# Identifying a crystal with a specified surface energy among films with (010) faces that contain tungsten

The task is to identify, among 13 films with (010) faces that contain tungsten, one with a surface energy of 2.8 J/m² within 0.1 J/m². Calculations with PET-OMAD-S in UPET 0.3.1 are carried out for one candidate at a time. The mean nearest-neighbour distance of each candidate is known from earlier calculations and is listed below.

```
candidate	crystal structure	film	mean nearest-neighbour distance (Å)
VWO4(010)	Cmmm	13.5 Å	1.905
TiWAsP(010)	Imm2	9.9 Å	2.443
W2Si3Ge(010)	Amm2	4.6 Å	2.527
Ta2W(010)	Fmmm	11.5 Å	2.737
WSiGe(010)	Cmmm	15.9 Å	2.593
W2MoSi4Ge2(010)	Imm2	9.8 Å	2.579
RuWO4(010)	Cmmm	10.3 Å	1.944
WMo(010)	Cmme	4.4 Å	2.583
TaW2Mo(010)	Cmm2	6.8 Å	2.701
W2C(010)	Pbcn	12.1 Å	2.083
TiW2(010)	Cmmm	13.5 Å	2.666
W2MoSi5Ge(010)	Cm	4.6 Å	2.522
W3Si4Ge2(010)	Fmm2	20.8 Å	2.570
```

Earlier results for films with (010) faces that contain tungsten show that those with a larger mean nearest-neighbour distance mostly have a higher surface energy, and this guides the choice of candidates.

The first candidate is W3Si4Ge2(010), whose surface energy comes out as 1.8 J/m². Since the value falls short of the target, the next candidate was chosen with a larger mean nearest-neighbour distance. This is Ta2W(010), at 2.737 Å, and the result was 2.8 J/m². The result matches the target of 2.8 J/m², so this is the crystal that was looked for.